For ZrPbS (P4/nmm), we vary the pressure and calculate the lattice parameter a with PBEsol in VASP 6.6.1 until it meets 3.9686 Å, within 0.0010 Å. For this question, the workflow performs runs at 0, 0.5, 1 and 1.5 GPa and at no intermediate setting.

The first run, at 0 GPa, gives 3.9749 Å.

The current result is too high, and pressure usually shortens the lattice parameters. The next run therefore uses 1 GPa and yields 3.9614 Å.

The last two runs, joined by a straight line, point to roughly 0.47 GPa. At 0.5 GPa, the nearest available setting, the result is 3.9680 Å.

The result matches the target of 3.9686 Å within the tolerance, and the search stops after three runs.